We want to know at which biaxial strain in its plane the band gap of MgCdCl4 (single layer) comes to 4.179 eV, give or take 0.006 eV. The calculations were done with PBE+D3(BJ) in VASP. Keep in mind that we can run it at 0, +0.8, +1.6 and +3.2 %, and at no other setting.

I started at 0 %, which gave 4.207 eV. The first run was at one end of the available settings, and its result came out too high. That leaves only the settings on one side, so the next run used +0.8 %, which gives 4.182 eV. This result is close enough to 4.179 eV, so no further runs are needed. The search took two runs in total.